I search for the biaxial strain in the (001) plane that brings the band gap of Na2TaNbO6 (P4/mmm) to 1.674 eV ± 0.008 eV, calculating with PBE in VASP 6.6.1. The geometries come from an earlier relaxation with PBEsol. Available settings: -4.5, -3, -1.5 and 0 %. Calculations at other settings are not possible.

I start at −1.5 % and obtain 1.725 eV. This is too high. A single run does not tell me the direction, so I add a run at −3 % and get 1.780 eV. A straight line through the last two runs reaches the target at about −0.1 %. The nearest available setting is 0 %, which gives 1.675 eV. This meets the target within the tolerance, which ends the search after three runs.

Table of runs, in order of execution:

\begin{tabular}{lr}
\hline
strain (\%) & band gap (eV) \\
\hline
-1.5 & 1.725 \\
-3 & 1.780 \\
0 & 1.675 \\
\hline
\end{tabular}